## Finding a crystal with a set electron affinity among films with (110) faces

The goal is an electron affinity of 3.920 eV, to within 0.080 eV, among 11 films with (110) faces. Candidates are calculated one after another with PBE+D3 in SIESTA. The calculations use structures relaxed previously with PBEsol.

The band gap of each candidate is known from earlier calculations:

| candidate | crystal structure | film | band gap (eV) |
|---|---|---|---|
| ZnSnSb2(110) | I-42d | 4.4 Å | 0.6 |
| SiO2(110) | rutile | 5.9 Å | 4.0 |
| Rb2Se3(110) | Cmc2_1 | 12.5 Å | 1.0 |
| AlSb(110) | zinc blende | 8.7 Å | 0.7 |
| AlAs(110) | zinc blende | 6.0 Å | 0.2 |
| CsSrCl3(110) | Cmcm | 12.4 Å | 5.0 |
| MgZnO2(110) | P4/mmm | 4.2 Å | 1.6 |
| Ag3IBr2(110) | I4/mmm | 8.7 Å | 1.2 |
| Cs2InAgF6(110) | Fm-3m | 6.4 Å | 2.7 |
| NaAgO(110) | I4/mmm | 6.6 Å | 1.6 |
| MgO(110) | rock salt | 11.9 Å | 2.2 |

In earlier results for films with (110) faces, band gaps and electron affinities mostly move in opposite directions: a larger band gap, a smaller electron affinity. The selection follows this trend. First run: Rb2Se3(110), giving 2.631 eV. The value falls short of the target, so the next candidate has a smaller band gap. AlAs(110), at 0.2 eV, gives 4.984 eV. A straight line through the last two results gives a target band gap of about 0.6 eV. ZnSnSb2(110), at 0.6 eV, is the closest one left and yields 4.116 eV. The linear estimate is a band gap of about 0.7 eV. Of the remaining candidates, AlSb(110) comes closest with 0.7 eV, and it gives 3.980 eV. This crystal is the one sought, and the search ends here.